**A target density and where to find it among crystals that contain gold**

We want a crystal with a density of 7.8 g/cm³, give or take 0.3 g/cm³, from a set of 11 crystals that contain gold. Each candidate gets its own PBE calculation in the unnamed code. The table below gives the mean atomic mass of each candidate, which is known beforehand.

<table>
<tr><th>candidate</th><th>structure</th><th>mean atomic mass (u)</th></tr>
<tr><td>Ta3Au2AsO13</td><td>P1</td><td>64</td></tr>
<tr><td>YAuTe</td><td>P4/mmm</td><td>138</td></tr>
<tr><td>AuSi3</td><td>P6_3/mmc</td><td>70</td></tr>
<tr><td>AuS2</td><td>Pnnm</td><td>87</td></tr>
<tr><td>AuW2N3</td><td>Amm2</td><td>101</td></tr>
<tr><td>AuW2N3</td><td>Immm</td><td>101</td></tr>
<tr><td>CuAu2Cl3</td><td>P-3m1</td><td>94</td></tr>
<tr><td>K2Au</td><td>CdI2 type</td><td>92</td></tr>
<tr><td>CdAu2</td><td>cubic Laves</td><td>169</td></tr>
<tr><td>AuBi</td><td>rock salt</td><td>203</td></tr>
<tr><td>AgAu2</td><td>Immm</td><td>167</td></tr>
</table>

The choice is guided by earlier results for crystals that contain gold. There, crystals with a higher mean atomic mass mostly had a higher density. The search opens with AuSi3, whose density is 7.2 g/cm³. That is too low, so next is a crystal with a higher mean atomic mass. This is AuS2, at 87 u, and it gives 6.1 g/cm³. This time the mean atomic mass misled, and the result for AuS2 moved away from the target. The search goes on. Since the result is too low, we turn to AuW2N3 (Amm2), which has a higher mean atomic mass (101 u). It gives 9.0 g/cm³. The linear estimate is a mean atomic mass of about 95 u. CuAu2Cl3, whose mean atomic mass is 94 u, comes nearest and gives 7.9 g/cm³. This crystal meets the target, and we stop.